Tuning the maximum zone-centre phonon frequency without LO shift of Al2In (CdI2 type) by biaxial strain in the (0001) plane

At which biaxial strain in the (0001) plane does the maximum zone-centre phonon frequency without LO shift of Al2In (CdI2 type) come to 286.33 cm⁻¹, within 0.50 cm⁻¹? Calculations with PET-MAD-S 1.6 in UPET 0.3.1 are used to answer this. The available settings are limited to -3, -2, -1 and 0 %.

The search begins at 0 %, which gives 298.90 cm⁻¹. The first run used the setting at one end of the range. Its value was too high. Only settings on one side are left, so -1 % is next. It gives 289.19 cm⁻¹. The change was in the right direction but too small. A run further on, at -2 %, gives 286.05 cm⁻¹. This is within the tolerance, and the search ends here. Exactly 286.33 cm⁻¹ would correspond to about -1.91 %, by interpolation between runs.